For Co5NiIr2 (C2/m), the strain along [100] under uniaxial stress is varied until the transverse strain reaches 0.21 % within 0.04 %. Each run is a PBEsol calculation in VASP 6.6.1. Results are available for -1.6, -0.8, +0.8 and +1.6 %, and nowhere in between.

A first calculation at +1.6 % yields -0.37 %.

It is known that a crystal that is stretched in one direction usually shrinks across it. With the current value too low, the next setting is +0.8 %, and it gives -0.19 %.

Drawing a straight line through the last two results puts the target near -0.98 %. The closest setting on offer, -0.8 %, gives 0.20 %.

This is within the tolerance, so the search ends here.